Which of the 10 crystals of two elements reaches a density of 4.87 g/cm³, within 0.20 g/cm³? To answer this, LDA calculations in CP2K are run for one candidate at a time.

Known in advance, the mean atomic mass of the candidates is shown below.

\begin{tabular}{lr}
\hline
candidate & mean atomic mass (u) \\
\hline
Si4Sn (C2/m) & 46.2 \\
BP (rock salt) & 20.9 \\
NiTe (R3m) & 93.1 \\
CdS (wurtzite) & 72.2 \\
ZrP (P6\_3/mmc) & 61.1 \\
FeCo (CsCl type) & 57.4 \\
FeNi (CsCl type) & 57.3 \\
Si5Sn (C2/m) & 43.2 \\
BiI (C2/m) & 167.9 \\
Si5Sn (P-3m1) & 43.2 \\
\hline
\end{tabular}

Among crystals of two elements, a higher mean atomic mass has mostly gone with a higher density in earlier results. The choice of candidates follows this trend. The first candidate is Si4Sn, with a density of 3.51 g/cm³. Too low. Next comes CdS, whose mean atomic mass is higher, at 72.2 u, and its result is 4.91 g/cm³. Thus the crystal being looked for is found after two runs.